Crystals that contain aluminium selected by their mean nearest-neighbour distance

The aim is to find, among 9 crystals that contain aluminium, a crystal with a mean nearest-neighbour distance of 2.008 Å, allowing 0.030 Å. Calculations with MACE-MPA-0 in MACE are done for one candidate after another.

Each candidate's mean atomic mass, known beforehand, appears in the table below.

| candidate | structure | mean atomic mass (u) |
|---|---|---|
| Al4Cu3 | C2/m | 42.65 |
| NbAlCN | P3m1 | 36.48 |
| MgAl3GaCdO8 | R3m | 29.67 |
| TiAl2Ru3 | P-3m1 | 67.51 |
| MgZrAl2O6 | Pmma | 26.55 |
| AlGaIn2S6 | Cm | 51.87 |
| CaHfAl2O6 | Imm2 | 36.85 |
| TiAl4Mo | F222 | 41.96 |
| Al2GaN3 | Pmmn | 27.62 |

Earlier results for crystals that contain aluminium show that those with a higher mean atomic mass mostly have a larger mean nearest-neighbour distance. This trend guides the choice among the candidates.

The search starts with MgZrAl2O6, whose mean nearest-neighbour distance is found to be 1.933 Å.

As the value is too low, the next candidate should have a higher mean atomic mass. For MgAl3GaCdO8, with 29.67 u, the calculation gives 1.962 Å.

A linear estimate from the last two results suggests a mean atomic mass near 34.62 u. The closest remaining candidate is NbAlCN, with 36.48 u, which yields 2.010 Å.

This crystal is therefore the one being looked for, and the search stops.